**Volume per atom of WMoSe4 (P-6m2) as a function of biaxial strain in the (0001) plane**

Target: a volume per atom of 20.416 Å³ ± 0.050 Å³ for WMoSe4 (P-6m2), by adjusting the biaxial strain in the (0001) plane. Calculations: rev-vdW-DF2, VASP 6.6.1. Settings available for runs: -0.8, 0, +0.8 and +1.6 %. Intermediate values are not covered.

Starting at 0 %, the result is 20.558 Å³. The current result is too high, and stretching a crystal usually gives it more volume. The search therefore moves to -0.8 % and obtains 20.306 Å³. No setting reaches the target. -0.8 % and 0 % are neighbouring settings whose results bracket 20.416 Å³, but neither lies within the tolerance. The closer one is -0.8 %, with 20.306 Å³. A straight line between the two results reaches the target at about -0.45 %.